The question is at which biaxial strain in the (001) plane the density of Ni2Pd4Ge3 (Amm2) reaches 10.07 g/cm³, within 0.01 g/cm³. Calculations with r2SCAN in VASP provide the answer. Calculations are available only at -2, -1, 0, +1 and +2 %, so the search is confined to these settings.

The search begins at 0 %, where the value is 9.97 g/cm³. It is known that stretching a crystal usually lowers its density. As the result so far was too low, the search continued with -1 %, yielding 10.03 g/cm³.

The straight line connecting the two latest results crosses the target at about -1.7 %, and the nearest available choice, -2 %, gives 10.07 g/cm³. This is close enough to the target of 10.07 g/cm³, and the search ended after three runs.